From a set of 12 crystals of two elements, a crystal with a longitudinal speed of sound of 6.7 km/s, within 0.1 km/s, is to be found. For this, PET-OMAD-S calculations in UPET are carried out on one candidate after another.

The mean nearest-neighbour distance of each candidate is known from earlier calculations and is listed below.

\begin{tabular}{lr}
\hline
candidate & mean nearest-neighbour distance (Å) \\
\hline
YSn3 (Cu3Au type) & 3.2849 \\
Pd3Pb (Cu3Au type) & 2.8564 \\
GeSn (P2\_1) & 2.5876 \\
CuAg (P4/mmm) & 2.6803 \\
AgW3 (P2/m) & 2.6477 \\
InNi (P6/mmm) & 2.6079 \\
LiCu3 (Cu3Au type) & 2.5270 \\
LiPd (CsCl type) & 2.5449 \\
CrMo (CsCl type) & 2.5842 \\
CaH2 (Pnma) & 2.2683 \\
In6Te7 (P2\_1/m) & 2.9264 \\
WSi2 (I4/mmm) & 2.5934 \\
\hline
\end{tabular}

Among crystals of two elements, earlier results indicate that a larger mean nearest-neighbour distance mostly goes with a lower longitudinal speed of sound. The search uses this as a guide.

Beginning with GeSn, the calculation yields a longitudinal speed of sound of 3.5 km/s. This is below the target, so a crystal with a smaller mean nearest-neighbour distance is taken next. The choice is CaH2, whose mean nearest-neighbour distance is 2.2683 Å, and it gives 6.7 km/s. With this result inside the tolerance, the search identifies this crystal as the one sought.